## Selection by Fermi velocity among crystals of space group I4/mmm

This section searches 9 crystals of space group I4/mmm for one whose Fermi velocity is 2.6 ×10⁵ m/s, within 0.2 ×10⁵ m/s. Each candidate is calculated separately with LDA (VWN) in FLEUR. Before these calculations, the structures had been relaxed with PBE.

The candidates and their known mean atomic mass are listed below.

| candidate | mean atomic mass (u) |
|---|---|
| Cr2Al | 43.66 |
| Cu2Pt | 107.39 |
| Zr2Ag | 96.77 |
| Ni2Pt | 104.16 |
| WGe2 | 109.70 |
| Au2Pt | 196.34 |
| Fe2Ni | 56.79 |
| TiH2 | 16.63 |
| Ag2Pt | 136.94 |

The choice was guided by a trend found in earlier results for crystals of space group I4/mmm: where the mean atomic mass is higher, the Fermi velocity is mostly higher as well.

For the first candidate, Zr2Ag, the Fermi velocity comes out as 4.1 ×10⁵ m/s. To lower the result, a candidate with a lower mean atomic mass is selected: Fe2Ni (56.79 u), giving 3.4 ×10⁵ m/s. Since the result is too high, Cr2Al is chosen next for its lower mean atomic mass of 43.66 u. Its calculated value is 2.6 ×10⁵ m/s. Its value lies within the tolerance, and it is thus the crystal sought.